## A search through crystals that contain tantalum for a specific formation energy

We have 15 crystals that contain tantalum and want the one whose formation energy is -0.6639 eV/atom, give or take 0.1000 eV/atom. Each candidate is calculated separately with r2SCAN in VASP 6.6.1.

Here are the mean nearest-neighbour distances of the candidates, taken from calculations done before:

```
candidate            structure  mean nearest-neighbour distance (Å)
Ta5NbC3                   P31m                               2.1886
TaNbMo6                 P4/mmm                               2.7592
HfTaIr6                  Fm-3m                               2.7733
ScTaO4                  I4_1/a                               1.9418
TaNb3C2N2                   Pm                               2.2253
TaClF3        cubic perovskite                               2.1919
TaWMo2Si4Ge4              Imm2                               2.6475
Ta2RuN3                    P-6                               2.0540
TaTlF8                    Amm2                               1.9932
Ta3CS2                    Amm2                               2.2339
TiTaW2                    Cmm2                               2.7351
Ti3Ta2VN6                 Amm2                               2.1241
Ta3C2N                     R32                               2.2534
Ta6WSi7                   C2/m                               2.5023
KTaO3         cubic perovskite                               2.1635
```

Looking at earlier results for crystals that contain tantalum, the ones with a larger mean nearest-neighbour distance mostly show a higher formation energy, so the mean nearest-neighbour distance serves as a guide in the choice.

Starting with TaWMo2Si4Ge4, the result is -0.1908 eV/atom.

That is too high, so the next candidate should have a smaller mean nearest-neighbour distance: Ta6WSi7, with 2.5023 Å. It gives -0.0762 eV/atom.

That goes against the rule of thumb: Ta6WSi7 is further from the target, so the mean nearest-neighbour distance alone doesn't decide it. We are above the target, so I chose Ta3C2N, which has a smaller mean nearest-neighbour distance (2.2534 Å). The calculation gives -0.6581 eV/atom.

So this crystal is the one, found after three runs.